## Searching among crystals that contain indium for a given minimum direct gap

Task: among 14 crystals that contain indium, find one with a minimum direct gap of 1.772 eV ± 0.050 eV. Each candidate is calculated separately with r2SCAN in VASP 6.6.1. Geometries come from an earlier relaxation with PBE+D3(BJ). The candidates and their known mean atomic mass:

```
candidate           mean atomic mass (u)
MgIn2Se4 (R-3m)                       81
In2Te5 (Cmc2_1)                      124
InTe (R3m)                           121
In2TeSe (Cm)                         109
TaInSe2S2 (Pm)                        86
In6Te3Se2S (Cm)                      105
AlGaIn4Se3S3 (Cm)                     74
Ga3InS4 (P3m1)                        57
GaInSe2 (P-3m1)                       86
GaInSe2 (P-6m2)                       86
InTe (C2/m)                          121
In2Sb2Te3Se3 (R3m)                   109
In2Bi2Te3Se3 (Cm)                    127
InS (C2/m)                            73
```

The mean atomic mass serves as a guide here, since earlier results for crystals that contain indium show that a higher mean atomic mass mostly comes with a smaller minimum direct gap.

First run: In2Sb2Te3Se3, giving 0.334 eV.

Below the target. Next is Ga3InS4, whose mean atomic mass is lower at 57 u, with a result of 1.727 eV.

This crystal matches the target value 1.772 eV, so the search stops after two runs.